Using PBEsol in VASP 6.6.1, we determine the biaxial strain in the (0001) plane at which SiC (P6_3mc) attains a band gap of 1.675 eV, to within 0.020 eV. We compute this quantity only at 0, +1.5, +3 and +4.5 %.

The search begins at 0 %, which yields 2.109 eV. Because the first run sits at an extreme setting and its value exceeds the target, every remaining candidate lies on one side. The next run uses +1.5 % and yields 2.064 eV. The last step goes the right way but not far enough, so we continue to +3 %, which gives 1.861 eV. A linear estimate from the last two runs puts the target near +4.4 %, so we run at +4.5 %, the closest available setting, and obtain 1.680 eV. With this value inside the tolerance around the target of 1.675 eV, the search concludes.